### The band gap of crystals of space group Pmc2_1 that contain oxygen and the search for a target value

The question is which of 9 crystals of space group Pmc2_1 that contain oxygen reaches a band gap of 2.005 eV, to within 0.100 eV. Each candidate is calculated in turn using PBEsol in VASP. For each candidate, the formation energy was already available from earlier calculations:

| candidate | formation energy (eV/atom) |
|---|---|
| ZnGeO2 | -1.32 |
| TiSiO4 | -2.95 |
| MgZnO2 | -2.11 |
| HgSiH2O4 | -1.42 |
| BaSc2ZrO6 | -3.39 |
| LiMnSnO4 | -1.79 |
| HgSnH2O4 | -1.13 |
| HgGeH2O4 | -1.10 |
| CdTiO3 | -2.34 |

Among crystals of space group Pmc2_1 that contain oxygen, a higher formation energy has mostly come with a smaller band gap in earlier results. The search used this to decide which candidate to try.

The first calculation, for CdTiO3, gives 2.372 eV.

Because this is too high, we move to a higher formation energy and calculate LiMnSnO4, whose formation energy is -1.79 eV/atom. This gives 0.245 eV.

A linear estimate from the last two results points to a formation energy of about -2.25 eV/atom. The closest remaining candidate is MgZnO2, with -2.11 eV/atom, which gives 2.020 eV.

The search stopped here, since this crystal gives the required value within the tolerance.